At what biaxial strain in the (0001) plane does the density of Al2GaInO6 (R3) reach 5.362 g/cm³, within 0.010 g/cm³? Calculations with PBE+D3 in SIESTA answer the question. The calculations could be run only at 0, +1, +2 and +3 %.

A first run at +1 % returns 5.506 g/cm³. A known effect guides the next step: stretching a crystal usually lowers its density. The value so far is too high. So the search moves to +3 %. That run gives 5.359 g/cm³. That is within the tolerance, so the search ends here. Between the runs, an interpolation puts exactly 5.362 g/cm³ at about +2.96 %.